## Selecting from crystals of space group P3m1 by maximum zone-centre phonon frequency without LO shift

Task: among 10 crystals of space group P3m1, identify one whose maximum zone-centre phonon frequency without LO shift is 391.31 cm⁻¹ to within 30.00 cm⁻¹. The maximum zone-centre phonon frequency without LO shift is obtained with SevenNet-0 calculations in SevenNet 0.13.0, one crystal at a time. The candidates and their bulk moduli, as found in earlier calculations, are given in the table.

| candidate | bulk modulus (GPa) |
|---|---|
| ScGaIn4N6 | 124 |
| AlGaInP3 | 71 |
| SiC | 206 |
| TaWMoAs3 | 167 |
| Zn2Cd2TeSe3 | 45 |
| Ti2CuAg | 109 |
| TiNbCrN3 | 165 |
| AlGaIn2Sb4 | 40 |
| AlGaB2N4 | 258 |
| AlCuIr | 197 |

Among crystals of space group P3m1, a higher bulk modulus has mostly gone with a higher maximum zone-centre phonon frequency without LO shift in earlier results, and we use this to choose. The first candidate is Zn2Cd2TeSe3. Its maximum zone-centre phonon frequency without LO shift comes out at 198.92 cm⁻¹. Below target, so the next candidate has a higher bulk modulus. This is AlGaInP3, at 71 GPa, giving 384.88 cm⁻¹. That is close enough to the target, so this crystal is the answer.